Calculations with MACE-MPA-0 in MACE 0.3.16 were used to find the biaxial strain in the (001) plane at which the volume per atom of WMoSb2P2 (Cm) came to 17.790 Å³, to within 0.040 Å³. Runs were available for -2.4, -1.2, 0, +1.2 and +2.4 %, and only for these.

The run at -1.2 % came first and yielded 17.588 Å³. The result up to this point was too low, and stretching a crystal usually gives it more volume. The search accordingly moved to +1.2 %, where the value was 18.027 Å³.

Taking a straight line through the previous two runs, the target lay at about -0.1 %. 0 % was the nearest setting available and gave 17.807 Å³. Since this met the target within the tolerance, the search was complete after three runs.